# Search over strain along [110] under uniaxial stress for the target minimum direct gap of Zn6SeS5 (P-4m2)

The goal is the strain along [110] under uniaxial stress that brings the minimum direct gap of Zn6SeS5 (P-4m2) to 1.728 eV, with a tolerance of 0.006 eV. The runs use PBEsol in VASP 6.6.1. The search is limited to the settings 0, +1.5, +3 and +4.5 %.

We start at 0 % and obtain 1.846 eV.

The first run uses a setting at the end of the available range and gives a value that is too high. Only settings on one side remain, so the next run uses +1.5 %, which gives 1.811 eV.

The last two runs, joined by a straight line, point to roughly +5.1 %. At +4.5 %, the nearest available setting, the result is 1.725 eV.

With the result inside the tolerance around the target of 1.728 eV, the search finishes after three runs.